### Search over biaxial strain in the (0001) plane for a target maximum zone-centre phonon frequency without LO shift of La2O3 (P6/mmm)

Runs with PBEsol in Quantum ESPRESSO 7.5 were carried out on La2O3 (P6/mmm) to find the biaxial strain in the (0001) plane that gives a maximum zone-centre phonon frequency without LO shift of 570.85 cm⁻¹, within 2.00 cm⁻¹. For this question, results can be obtained at -2, -1, 0, +1 and +2 % only.

A first run was made at -1 %, giving 573.91 cm⁻¹. A second run at +1 % was needed, because the value was too high and one run alone gives no direction. It yielded 559.04 cm⁻¹. Since the target falls between the values at -1 % and +1 %, a run at 0 %, between the two, was made and gave 566.38 cm⁻¹. Between the neighbouring settings -1 % and 0 %, the results pass the target of 570.85 cm⁻¹, yet neither is within the tolerance. It is estimated by linear interpolation that the target is reached at about -0.6 %. The closest value obtained is 573.91 cm⁻¹, with -1 %.

All runs described above are listed below in the order in which they were carried out.

| strain (%) | max. phonon at Γ, no LO shift (cm⁻¹) |
|---|---|
| -1 | 573.91 |
| 1 | 559.04 |
| 0 | 566.38 |